## The volume per atom of Fe2NiPd (P4/mmm) as a function of biaxial strain in the (001) plane

For Fe2NiPd (P4/mmm), we seek the biaxial strain in the (001) plane at which the volume per atom comes to 12.76 Å³ within 0.03 Å³, using MACE-MPA-0 calculations in MACE. Calculations are available only at -1.5, 0, +1.5 and +3 %, so the answer must be chosen from these settings.

In the first run, at +3 %, the value obtained is 13.13 Å³.
The value so far is too high. Since stretching a crystal usually gives it more volume, the next run uses +1.5 %, which gives 12.95 Å³.
A linear estimate from the last two results puts the target at about -0.1 %, so the run is made at 0 %, the closest setting available, and gives 12.74 Å³.
This meets the target: at 0 %, the value is 12.74 Å³, found after three runs.